Which biaxial strain in the (0001) plane brings V2O3 (R-3m) to the target in-plane stress?

At which biaxial strain in the (0001) plane does the in-plane stress of V2O3 (R-3m) come to 2.5 GPa, within 0.5 GPa? We answer this with PBEsol calculations in GPAW. The workflow supports runs at -1.6, -0.8, +0.8 and +1.6 % and at no other settings.

At -1.6 %, the first run gives -4.2 GPa. With the value too low at this point, the physics helps: more stretching needs more tensile stress. Following that, the next setting is +0.8 %, which gave 2.4 GPa. With that, the result is within the tolerance and the search is done.